We vary the pressure for Si3GeO8 (P-4m2). The goal is a density of 2.29 g/cm³, within 0.01 g/cm³. The calculations use PBE in VASP. The runs are limited to 0, 3, 6 and 9 GPa.

We begin with 0 GPa. This gives 2.16 g/cm³. The last result was too low. The next step follows from the fact that pressure raises the density. We therefore try 3 GPa. The run gives 2.21 g/cm³. By a straight line through the last two points, the target lies at about 7.8 GPa. We run at 9 GPa, the nearest setting. This gives 2.29 g/cm³. The result agrees with 2.29 g/cm³ within the tolerance. The search ends after three runs.